**How we picked a crystal by its work function from films with (10-10) faces that contain tin**

The question was which of 14 films with (10-10) faces that contain tin had a work function of 2.8 eV, within 0.1 eV. We calculated the work function one candidate at a time, with PBE in SIESTA.

Here is the mean nearest-neighbour distance for each candidate, as known from earlier calculations.

```
candidate         crystal structure                               film  mean nearest-neighbour distance (Å)
GaCuAuSn(10-10)                   –             7 Å, Ga at the surface                               2.6022
Ge3Sn3Br2(10-10)                  –  11 Å, H-capped, Br at the surface                               2.5355
Na2MgSn(10-10)             P6_3/mmc                              8.7 Å                               3.0128
LiAuSn(10-10)              P6_3/mmc                             16.4 Å                               2.8273
CuAuSn2(10-10)                    –             7 Å, Sn at the surface                               2.6682
AuSn(10-10)               NiAs type                             15.3 Å                               2.8489
CuAuSnBi(10-10)                   –             7 Å, Bi at the surface                               2.6659
CuSn(10-10)                       –            11 Å, Sn at the surface                               2.5723
NiAuSn2(10-10)                P-3m1                             10.8 Å                               2.6407
AlCu3Sn2(10-10)                   –            11 Å, Al at the surface                               2.5413
Ge3Sn3Cl2(10-10)                  –  11 Å, H-capped, Cl at the surface                               2.4563
Pt3SnPb2(10-10)                   –            11 Å, Sn at the surface                               2.8041
InCuAuSn(10-10)                   –             7 Å, In at the surface                               2.6637
Ge3Sn3F2(10-10)                   –   11 Å, H-capped, F at the surface                               2.2483
```

For films with (10-10) faces that contain tin, earlier results suggested that when the mean nearest-neighbour distance was larger, the work function was mostly smaller. That steered the choice. First up was Ge3Sn3F2(10-10). Its work function was 6.6 eV. With the result above the target, we chose Na2MgSn(10-10), which had a larger mean nearest-neighbour distance at 3.0128 Å, and got 2.7 eV. That result met the target, and we were done after two runs.